The mean nearest-neighbour distance of crystals of space group P3m1 that contain phosphorus and the search for a given value

I searched 11 crystals of space group P3m1 that contain phosphorus for a mean nearest-neighbour distance of 2.063 Å, allowing 0.009 Å. The calculations were made with SevenNet-l3i5 in SevenNet, one candidate after another. The table below lists the mean atomic mass of each candidate, which was known beforehand:

| candidate | mean atomic mass (u) |
|---|---|
| In4AsP3 | 78.4 |
| In6As5P | 91.2 |
| Ga2AsP | 61.3 |
| Al8AsP7 | 31.7 |
| Ga6As5P | 68.7 |
| AlInP2 | 50.9 |
| Al6As5P | 47.3 |
| GaAlP2 | 39.7 |
| GaIn2BiP2 | 95.0 |
| Al2GaInP4 | 45.3 |
| AlBP2 | 24.9 |

In earlier results for crystals of space group P3m1 that contain phosphorus, the mean atomic masses and mean nearest-neighbour distances mostly rise together, a higher mean atomic mass going with a larger mean nearest-neighbour distance. I used this when choosing among the candidates.

Starting with In6As5P, I obtained a mean nearest-neighbour distance of 2.653 Å. To bring the value down, the next crystal needed a lower mean atomic mass. I took AlBP2, with 24.9 u, and the result was 2.068 Å. This crystal is therefore the one sought, found after two runs.